Reaching a target density in Sb2TeS2 (I4/mmm) by varying the pressure

This study searches for the pressure that brings the density of Sb2TeS2 (I4/mmm) to 5.777 g/cm³, to within 0.020 g/cm³, using PBE+D3 calculations in CP2K. Only the settings 0, 1, 2 and 3 GPa were available for the runs.

A first calculation at 0 GPa returns 5.554 g/cm³. At this point the result is too low. It is known that pressure raises the density. This points the search toward 1 GPa, where the value is 5.665 g/cm³. A straight line through the last two runs reaches the target at about 2.0 GPa. The nearest available setting is 2 GPa, which gives 5.766 g/cm³. This meets the target of 5.777 g/cm³ within the tolerance, so the search stops after three runs.

The following table gathers every run from the preceding description, in chronological order.

```
pressure (GPa)  density (g/cm³)
0                         5.554
1                         5.665
2                         5.766
```